Target effective electron mass: a search among crystals of four elements

The aim is to find, among 12 crystals of four elements, one with an effective electron mass of 0.31 mₑ within 0.02 mₑ. Candidates are calculated one by one using r2SCAN in VASP.

Each candidate's band gap has already been calculated. The values are summarised in the table below.

\begin{tabular}{lrr}
\hline
candidate & structure & band gap (eV) \\
\hline
Cu2ZnSnS4 & I-4 & 0.506 \\
YSc2InO6 & R3 & 4.303 \\
ScAlIn2N4 & Cmmm & 1.538 \\
AlGa2SbAs2 & Imm2 & 0.844 \\
ZnPCN & Fdd2 & 1.995 \\
KYZr2O6 & P4/mmm & 3.256 \\
Al3GaSb3P & Pm & 0.728 \\
LiHf2AlO6 & Pmm2 & 2.858 \\
Ge3Sb2Te3S3 & Cm & 0.437 \\
RbNaBeF4 & P6\_3 & 7.034 \\
HfGeSn2O8 & Cmm2 & 2.568 \\
Al3Ga3SbAs5 & Cm & 0.920 \\
\hline
\end{tabular}

The choice of candidate is guided by earlier results for crystals of four elements: in these, the band gap and effective electron mass mostly rise together, so a larger band gap points to a larger effective electron mass.

1. We begin with Al3GaSb3P, which gives 0.24 mₑ.
2. The result lies below the target. We therefore move to a larger band gap and try ScAlIn2N4 (1.538 eV), which gives 0.18 mₑ.
3. This goes against expectation: ScAlIn2N4 brings the value further from the target, so factors other than the band gap play a part. The search proceeds. As the value falls short of the target, a crystal with a larger band gap is chosen next. This is HfGeSn2O8, at 2.568 eV, and the result is 0.30 mₑ.

That matches the target within the tolerance, and the search stops.